**Finding the biaxial strain in its plane that sets the band gap of Ge2SeS (single layer)**

This search finds the biaxial strain in its plane for which the band gap of Ge2SeS (single layer) equals 1.368 eV within 0.020 eV. Calculations: r2SCAN, GPAW. All crystal structures had been relaxed with PBEsol before these calculations. The available settings are -1.2, 0, +1.2 and +2.4 %. No other settings can be run.

At 0 %, the first run gives 1.268 eV. That is too low. We need a second point to see the trend and choose +1.2 %. The result is 1.378 eV. That matches 1.368 eV within the tolerance, and the search is done.